Value of the biaxial strain in the (10-10) plane for a chosen maximum zone-centre phonon frequency without LO shift in ZnHgTeSe (R3m)

At which biaxial strain in the (10-10) plane does the maximum zone-centre phonon frequency without LO shift of ZnHgTeSe (R3m) reach 187.79 cm⁻¹, within 0.60 cm⁻¹? PBEsol calculations in VASP 6.6.1 answer this. Calculations are available only at the following settings: -3, -2, -1 and 0 %.

Starting at 0 %, the value comes out as 174.92 cm⁻¹. A value that is too low at an extreme setting leaves one direction open. The search moves to −2 %, which gives 183.78 cm⁻¹. By a linear estimate, the target lies at about −2.9 %. The next run uses the nearest available setting, −3 %, and gives 187.89 cm⁻¹. The result meets the target of 187.79 cm⁻¹ within the tolerance, so no further run is needed. The search took three runs.